## Bulk modulus across crystals that contain iron and the search for a target value

Using SevenNet-l3i5 in SevenNet 0.13.0, the bulk modulus of 9 crystals that contain iron is calculated one at a time until one comes to 59 GPa, within 6 GPa.

We already have the volume per atom of each candidate from earlier calculations. I have listed them here:

\begin{tabular}{lr}
\hline
candidate & volume per atom (Å³) \\
\hline
Fe5Mo3 (Im-3m) & 12.569 \\
V2MnFe (P4/mmm) & 11.846 \\
RbSrFe4As4 (C2/m) & 19.426 \\
MnFe2Ni2Pd (Cm) & 12.549 \\
Ta9FeCoS6 (P-6) & 18.163 \\
FePd3 (Cu3Au type) & 14.806 \\
Fe3Si (Pm-3n) & 11.337 \\
MnFeNi9Pt (P4mm) & 11.361 \\
Ba3CdFe2O6 (C2/m) & 16.872 \\
\hline
\end{tabular}

In earlier results for crystals that contain iron, the ones with a larger volume per atom were mostly the ones whose bulk modulus was lower, and that guided the order of the search. The first candidate was Fe5Mo3, with a bulk modulus of 234 GPa. The result lies above the target. The next candidate was Ta9FeCoS6, with a larger volume per atom of 18.163 Å³, and it gave 99 GPa. That is too high, so the next candidate has a larger volume per atom: RbSrFe4As4, with 19.426 Å³. It gave 61 GPa. That matches the target of 59 GPa within the tolerance, so this is the crystal I was looking for. It took three runs to find it.